## Finding a crystal with a target effective hole mass among crystals that contain calcium

To find which of 10 crystals that contain calcium has an effective hole mass of 0.97 mₑ, within 0.07 mₑ, we run PBEsol calculations in the unnamed plane-wave code on one candidate at a time. Each candidate's band gap is known from earlier calculations and is shown below.

```
candidate            band gap (eV)
SrCaO4 (C2/m)                 2.95
Ca3VO4 (Pm-3m)                1.26
Ba4CaO5 (I4/m)                2.04
Ca2Mg4Te5S (C2/m)             1.06
Ca3ZrHf2O9 (P4/mmm)           3.46
CaZrAl2O6 (P4/mmm)            1.77
Ca2LaTaO6 (C2/m)              3.41
Ca6Ge2SO (C2/m)               0.58
CaLa2SiO6 (R-3)               4.22
CaAsCN (R3m)                  1.13
```

Among crystals that contain calcium, a larger band gap mostly goes with a larger effective hole mass, according to earlier results. This helps us choose.

1. The calculation for CaAsCN, the first candidate, gives 0.36 mₑ.
2. Since the value is too low, the next candidate has a larger band gap: CaZrAl2O6 with 1.77 eV, giving 0.76 mₑ.
3. Fitting a straight line to the last two points suggests a band gap of about 2.11 eV. The candidate closest to that is Ba4CaO5 (2.04 eV): 0.92 mₑ.

This crystal meets the target within the tolerance, and the search ends after three runs.